## A search for a target mean nearest-neighbour distance of TiNiSi (half-Heusler) by adjusting the share of Ti replaced by Hf

The aim is to find the share of Ti replaced by Hf at which the mean nearest-neighbour distance of TiNiSi (half-Heusler) reaches 2.412 Å, within 0.006 Å. Calculations with PBEsol in Quantum ESPRESSO are used to answer this. The choice is limited to 0, 25, 50, 75 and 100 %, because runs were possible only at these settings.

The search begins at 50 %, and the result there is 2.427 Å.

The value is too high. Since a single run does not show the direction, a second run follows at 25 %, giving 2.398 Å.

No available setting meets the target. The results for 25 % and 50 % enclose 2.412 Å, yet both lie outside the tolerance. Of these, 25 % comes closest with 2.398 Å. Interpolating in a straight line gives about 37 % for the setting that would match.